We had 13 crystals of space group Pm that contain germanium and wanted one with a maximum atomic spin moment of 0.794 μB, give or take 0.040 μB. Each candidate took its own PBE calculation in the unnamed code, one after the other.

From earlier calculations we already had the volume per atom of each candidate, listed below.

| candidate | volume per atom (Å³) |
|---|---|
| FeGe3Te2SeS | 25.1 |
| Co8Si3Ge | 10.9 |
| Co3RuSiGe | 11.8 |
| Co2Pd2SiGe | 13.2 |
| CdNi3Ge4O8 | 14.3 |
| Co2Pt2SiGe | 13.3 |
| Co3IrSiGe | 12.0 |
| Co3NiSiGe | 11.2 |
| Co3PdSiGe | 12.2 |
| Co3PtSiGe | 12.3 |
| Co8Si7Ge | 11.9 |
| Co2Ni2SiGe | 11.3 |
| CdNi3Ge4S8 | 22.4 |

For crystals of space group Pm that contain germanium, earlier results suggested that when the volume per atom was larger, the maximum atomic spin moment was mostly larger too. That steered the choice.

Our first calculation was for Co3RuSiGe and gave a maximum atomic spin moment of 0.634 μB.

The value was too low. Next came Co2Pd2SiGe, a crystal with a larger volume per atom (13.2 Å³), and it gave 0.797 μB.

This was the crystal we wanted, so we stopped there.